Find the biaxial strain in the (001) plane at which InAg (C2/m) has a density of 8.48 g/cm³, within 0.02 g/cm³. The runs use r2SCAN in the unnamed plane-wave code. Only the settings -1.5, 0, +1.5 and +3 % can be used for runs.

Run 1, at +1.5 %, gives 8.62 g/cm³.

Because stretching a crystal usually lowers its density, a result that is too high calls for +3 % next. It gives 8.49 g/cm³. Within tolerance at +3 %, with 8.49 g/cm³. Total: two runs.